Crystals that contain titanium: screening by formation energy

Candidates are 12 crystals that contain titanium. Want formation energy at -2.917 eV/atom, within 0.100 eV/atom. PBEsol in VASP 6.6.1, one at a time.

Each candidate already has a calculated mean nearest-neighbour distance. The values are below.

| candidate | mean nearest-neighbour distance (Å) |
|---|---|
| Eu2ZrTiO6 (P4/mmm) | 2.12 |
| Ti2VSi2 (P4/mbm) | 2.45 |
| TiNb (I4_1/amd) | 2.80 |
| ZrTiSe2S2 (Cmmm) | 2.48 |
| La4Hf3TiO14 (R-3m) | 2.11 |
| HfTiSi2O8 (Pmmm) | 1.85 |
| Ti2P4Se (P-6m2) | 2.35 |
| MgTiN2 (I-42d) | 1.96 |
| HfTi2WO8 (C222) | 1.96 |
| Ti7CoSi8 (Pm) | 2.45 |
| Hf2TiVO8 (P-4m2) | 1.98 |
| TiSn2N2O (I4/mmm) | 2.12 |

Earlier results on crystals that contain titanium: mean nearest-neighbour distance and formation energy mostly rise together. A larger mean nearest-neighbour distance usually means a higher formation energy. This guides which candidate to try.

Ti2P4Se first. Result: -0.069 eV/atom. The value is too high. With a smaller mean nearest-neighbour distance of 1.85 Å, HfTiSi2O8 is next and gives -2.921 eV/atom. This is the crystal we were looking for. The search ends.